### Setting the mean nearest-neighbour distance of CoPdPtSi3 (P4mm) by adjusting the pressure

I ask at which pressure the mean nearest-neighbour distance of CoPdPtSi3 (P4mm) reaches 2.4839 Å, within 0.0040 Å, and answer this with PET-OMat-S calculations in UPET 0.3.1. I could only run calculations at 0, 5, 10, 15 and 20 GPa, so the answer is restricted to these settings.

I start at 10 GPa and obtain 2.5003 Å. At this point my result was too high. It is known that pressure usually brings the atoms closer together, so the next setting I chose was 20 GPa, and it yielded 2.4668 Å. From a linear estimate based on the last two runs, I expect the target near 14.9 GPa. I run the closest available setting, 15 GPa, and obtain 2.4828 Å. This is close enough to 2.4839 Å to meet the tolerance, and I stopped there.